# Biaxial strain in the (0001) plane as a control parameter for the band gap of Si3Ge2Sn (P3m1)

The band gap of Si3Ge2Sn (P3m1) was calculated with PySCF at the B3LYP level for several values of the biaxial strain in the (0001) plane, until a value of 1.474 eV was reached within 0.009 eV. The crystal structures had been relaxed beforehand with r2SCAN. The available settings are restricted to -0.5, 0, +0.5 and +1 %.

The search was started at 0 %, where 1.411 eV was found. A second run at +0.5 % was made to determine the direction, since the first value was too low. It yielded 1.349 eV. A linear estimate based on the last two results places the target near -0.51 %. The closest available setting is -0.5 %, at which 1.474 eV was obtained. The deviation from the target of 1.474 eV is smaller than the tolerance, and the search was stopped at this point.